# Searching crystals of three elements for one with the wanted minimum direct gap

My goal was to find, among 10 crystals of three elements, one whose minimum direct gap comes to 3.8 eV within 0.1 eV. I ran PBE+D3 calculations in SIESTA for one candidate at a time. All structures had been relaxed with r2SCAN first, and I used them as they were.

The mean atomic mass is already known for every candidate, and I list it below.

| candidate | structure | mean atomic mass (u) |
|---|---|---|
| In8AsP7 | Cm | 75.64 |
| SiGeO4 | P321 | 27.45 |
| Ga5InN6 | P3m1 | 45.62 |
| CaCO3 | Pnma | 20.02 |
| MgHg2Te3 | I-4m2 | 134.71 |
| AlIn3N4 | Pm | 53.43 |
| Zn2As2O7 | C2/m | 35.69 |
| K6Si2O7 | P2_1/c | 26.85 |
| In2SeS | Pmn2_1 | 85.17 |
| Al4GeO8 | C2/m | 23.73 |

The choice was guided by earlier results on crystals of three elements: those with a higher mean atomic mass mostly have a smaller minimum direct gap.

For Ga5InN6, my first calculation, I got 0.9 eV. That was too low. I tried CaCO3 next, with a mean atomic mass of 20.02 u, which is lower, and found 4.7 eV. A straight line through the last two results puts the target at a mean atomic mass of about 26.08 u. Of the crystals left, K6Si2O7 comes nearest (26.85 u), and it gave 3.7 eV. So this one fits, and I did not need to look further.